Crystals that contain selenium with a chosen density

Here we look for a crystal among 12 crystals that contain selenium with a density of 5.419 g/cm³, within 0.100 g/cm³, calculating the density with LDA in SIESTA 5.4.2 candidate by candidate.

The mean atomic mass of each candidate is already known and listed below.

| candidate | mean atomic mass (u) |
|---|---|
| SnPbSe2 (R-3m) | 121 |
| Cd4HgSe5 (I-4m2) | 105 |
| AlCd2AgSe4 (I-42m) | 84 |
| TaNbSe8 (P422) | 91 |
| Na3InSe2 (Pmmm) | 57 |
| Hg2SeS (P-4m2) | 128 |
| Zn4Te2SeS (P-42m) | 78 |
| Pd4SeO3 (I-42m) | 69 |
| ReW2MoSe8 (Pm) | 107 |
| Ga2TeSe2 (R3m) | 85 |
| Sc2GaInSe6 (R3) | 75 |
| Sb4Te2SeS3 (Pm) | 92 |

Earlier results for crystals that contain selenium show that those with a higher mean atomic mass mostly have a higher density, which helps guide the choice.

Starting with SnPbSe2, the calculation gives 7.380 g/cm³. That is too high, so the next candidate has a lower mean atomic mass: Sb4Te2SeS3, with 92 u. It gives 5.784 g/cm³. From a straight line through the last two points, the target corresponds to a mean atomic mass of roughly 85 u. Among the remaining crystals, Ga2TeSe2 with 85 u comes closest. It gives 6.296 g/cm³. This does not follow the rule of thumb: Ga2TeSe2 moves away from the target. Other factors besides the mean atomic mass play a part, so more candidates are tried. Since the result is above the target, a crystal with a lower mean atomic mass comes next. Sc2GaInSe6, at 75 u, gives 5.351 g/cm³. So this is the crystal in question, and the search stops after four runs.